## In search of the right strain along [001] under uniaxial stress: the transverse strain of GaInCu2O4 (C2/m)

For GaInCu2O4 (C2/m), I searched for the strain along [001] under uniaxial stress that sets its transverse strain to -0.39 %, within 0.05 %, using r2SCAN in the unnamed code. The settings available to me were limited to -2, -1, +1 and +2 %.

At -2 %, the result is 0.53 %. So far the value was too high. It is well established that a crystal that is stretched in one direction usually shrinks across it, so the next setting to try was +1 %, and it gave -0.25 %. Drawing a straight line through the last two results, I expect the target near +1.5 %. I ran the closest available setting, +2 %, and got -0.49 %. Neither +1 % nor +2 % comes close enough, even though these neighbouring settings bracket the target of -0.39 %. Of the two, +2 % gets nearer, with -0.49 %. Drawing a straight line between their results, I estimate the target would be reached at about +1.6 %.